The question here is at which pressure the density of InAuCl4 (C2/m) reaches 5.059 g/cm³, within 0.020 g/cm³, and we answer it with PBE+D3(BJ) calculations in GPAW. Only the settings 0, 0.5, 1 and 2 GPa are available for runs, so the search is limited to these.

At 0 GPa, the first calculation yields 4.887 g/cm³. Our current value is too low. Physics points the way here: pressure raises the density. Following that, we moved to 1 GPa and obtained 5.170 g/cm³. From a straight line through the previous two points, the target should lie at roughly 0.61 GPa. Running at the nearest setting, 0.5 GPa, gives 5.046 g/cm³. With that, the result sits within the tolerance of the target, and the search closes after three runs.

The runs discussed so far are summarised below, from first to last.

| pressure (GPa) | density (g/cm³) |
|---|---|
| 0 | 4.887 |
| 1 | 5.170 |
| 0.5 | 5.046 |